Tuning the density of Fe3Co3Si2 (R3m) by biaxial strain in the (0001) plane

Using UPET 0.3.1 with PET-OMat-S, we searched for the biaxial strain in the (0001) plane that brought the density of Fe3Co3Si2 (R3m) to 7.79 g/cm³, within a tolerance of 0.02 g/cm³. Only the settings -4.5, -3, -1.5 and 0 % were available for the calculations.

The search began at 0 %, which gave 7.49 g/cm³. Because stretching a crystal usually lowers its density and the last result was too low, the search proceeded to -1.5 %. This run gave 7.65 g/cm³. Drawing a straight line through the last two points gave an estimate of about -2.8 %. The nearest available setting was -3 %, which gave 7.80 g/cm³. The target of 7.79 g/cm³ was thus met within the tolerance, and no further runs were made.